# Searching crystals of two elements for a crystal with the wanted Young's modulus

You want to know which of 10 crystals of two elements comes to a Young's modulus of 175 GPa, give or take 6 GPa. I work through them one at a time with PBE in SIESTA. We already have the formation energy for every candidate from earlier calculations. They are:

```
candidate     structure  formation energy (eV/atom)
LiAg2       cubic Laves                       -0.07
TiC           rock salt                       -0.93
Al2Co              Cmmm                       -0.33
HgSb4            P2_1/c                        0.04
ZrCu          CsCl type                       -0.09
Ti2Al3             R-3m                       -0.11
ZnAu3        Cu3Au type                       -0.14
In2Cd      antifluorite                        0.05
Ba4Sr              I4/m                       -0.01
CoSi2          fluorite                       -0.43
```

The choice follows a trend from earlier results for crystals of two elements: a higher formation energy mostly comes with a lower Young's modulus. My first calculation is for HgSb4 and gives 26 GPa. The value is too low. Next is Al2Co, with a lower formation energy of -0.33 eV/atom, and it gives 168 GPa. The linear estimate from the last two results points to a formation energy of about -0.35 eV/atom. CoSi2 is nearest among those left, with -0.43 eV/atom, and comes out at 175 GPa. This lies within the tolerance, so the search ends with this crystal after three runs.